At which biaxial strain in the (0001) plane does the mean nearest-neighbour distance of LaY3O6 (R3) reach 2.27 Å? We allow a tolerance of 0.01 Å and find the answer with PBEsol calculations in VASP 6.6.1. The settings available to us are limited to -1.2, 0, +1.2 and +2.4 %, so the search has to stay within these values.

Our first calculation is at 0 %, and the result is 2.24 Å.

At this point the result is too low. Here a basic fact helps us: stretching a crystal usually moves its atoms apart. Following it, we choose +1.2 % for the next run and obtain 2.25 Å.

The last step went the right way but not far enough, so the next run is at +2.4 %, further on. It gives 2.27 Å.

This is close enough to the target of 2.27 Å, so the search ends after three runs.